**Finding the share of S replaced by Se that gives K2S (antifluorite) its target density**

We want the share of S replaced by Se at which the density of K2S (antifluorite) comes to 1.87 g/cm³, give or take 0.03 g/cm³. Calculations with PBEsol in Quantum ESPRESSO 7.5 should tell us. For this study, runs are limited to 0, 25, 50, 75 and 100 %, with nothing in between.

Our first run is at 75 %. It comes out at 2.28 g/cm³. That is too high, and one run does not show which way to move, so the second run goes at 50 %. It gives 2.15 g/cm³.

The last step went the right way but not far enough, so we go further, to 0 %. It gives 1.87 g/cm³. The search ends here after three runs: 0 % gives 1.87 g/cm³, within tolerance of the target of 1.87 g/cm³.